This part asks at which share of Ge replaced by C the volume per atom of SiGe (zinc blende) comes to 15.187 Å³, with a tolerance of 0.600 Å³. To answer this, calculations were run with PET-OMat-S in UPET. It should be kept in mind that runs are possible only at 0, 25, 50, 75 and 100 %.

Starting at 75 %, the calculated value is 12.860 Å³. The value is below the target. Since a single run does not show the direction, a second run at 25 % is needed, and it gives 18.443 Å³.

A straight line through the last two runs reaches the target at about 54 %. The nearest setting available is 50 %, which gives 15.344 Å³. With this value inside the tolerance, the search is finished.